To find the strain along [001] under uniaxial stress for which the volume per atom of Sr2InPd2 (C2/c) equals 26.46 Å³ within 0.01 Å³, we run a series of PBE calculations in SIESTA. The choice is restricted to the settings -0.8, 0, +0.8 and +1.6 %, since runs are possible at these values only.

Our first run is at 0 % and gives 26.35 Å³. It is well established that stretching a crystal usually gives it more volume. With the current value too low, the sensible next choice is +0.8 %, and it yields 26.41 Å³. A straight line through the last two runs reaches the target at about +1.47 %. The nearest available setting is +1.6 %, which gives 26.46 Å³. That is within the tolerance, so the search stops here.